## W2Mo3N5 (P-6m2): setting density by strain along [0001] under uniaxial stress

At which strain along [0001] under uniaxial stress does W2Mo3N5 (P-6m2) reach a density of 12.122 g/cm³, within 0.008 g/cm³? Runs with MACE-MPA-0 in MACE answer this. Only 0, +0.8, +1.6 and +2.4 % are open for calculation.

At 0 % the result is 12.169 g/cm³. As stretching a crystal usually lowers its density, a value that is too high calls for a step toward +0.8 %. That run gives 12.118 g/cm³. This result is close enough to 12.122 g/cm³, and the search ends. Interpolated setting for exactly 12.122 g/cm³: about +0.737 %.